In this exercise we ask at which biaxial strain in the (0001) plane the effective hole mass of AlInO3 (P6_3/mmc) reaches 1.42 mₑ, within 0.01 mₑ. We answer it with r2SCAN calculations in VASP. Only the settings -1.5, -0.75, 0, +0.75 and +1.5 % are open to us, so we work with these.

As a starting point we take 0 %, which gives 1.48 mₑ. We are above the target and need a second point to find the direction. At +1.5 %, the result is 1.43 mₑ. The result falls within the tolerance, so the search is finished after two runs.